Goal: the strain along [11-20] under uniaxial stress at which Zr10AlSnPb6 (P-31m) has a density of 9.293 g/cm³, within 0.006 g/cm³. Calculations with r2SCAN in VASP. Runs are possible only at 0, +0.75, +1.5 and +2.25 %.

Start at 0 %, giving 9.363 g/cm³. The value is too high. Since stretching a crystal usually lowers its density, the next setting is +1.5 %, which gives 9.289 g/cm³. This is within tolerance, and the search ends after two runs. For exactly 9.293 g/cm³, interpolation between runs gives about +1.419 %.